# Finding the thickness of a film with (11-20) faces at which MgZnO2 (P3m1) reaches a target electron affinity

Target: an electron affinity of 3.358 eV ± 0.010 eV for MgZnO2 (P3m1). Runs with revPBE in GPAW vary the thickness of a film with (11-20) faces until the target is met. The crystal structures come from an earlier relaxation with PBE. Runs are possible only at 4.9, 6.6, 8.2 and 9.9 Å.

We start at 9.9 Å and get 3.460 eV. The first run sits at an end of the available range, and its value is too high. This leaves settings on one side only. The next run uses 8.2 Å and gives 3.402 eV.

The direction is right, but the step is too short. At 6.6 Å, the value becomes 3.352 eV. The result is close enough to the target of 3.358 eV. The search stops here.

All runs described above appear here in the order of their execution.

```
thickness (Å)  electron affinity (eV)
9.9                             3.460
8.2                             3.402
6.6                             3.352
```